## The strain along [100] under uniaxial stress required for a target volume per atom in Ta3SbO10 (Pm)

At which strain along [100] under uniaxial stress does Ta3SbO10 (Pm) attain a volume per atom of 16.58 Å³, to within 0.02 Å³? This was determined from PBEsol calculations performed with VASP 6.6.1. Calculations are available only at the following settings: -1.6, -0.8, 0, +0.8 and +1.6 %.

We began at −1.6 %, which yields 16.36 Å³.

It is known that stretching a crystal usually gives it more volume. As the value so far was too low, the search moved to −0.8 %, where the result was 16.48 Å³.

From a linear estimate based on the last two runs, the target should be reached near −0.13 %. The run at 0 %, the nearest available setting, gives 16.59 Å³.

This lies within the tolerance of the target value, and the search therefore stops here.